At which share of N replaced by As does the shear modulus of GaN (wurtzite) reach 93 GPa, within 3 GPa? r2SCAN calculations in VASP 6.6.1 answer this. Runs are possible at 0, 16.7, 66.7, 83.3 and 100 %, and at no other setting.

We start at 83.3 % and obtain 53 GPa.

The value is too low. A single run cannot show the direction, so a second run at 16.7 % follows and gives 93 GPa. This matches the target 93 GPa within the tolerance, so no further run is needed. The search uses two runs.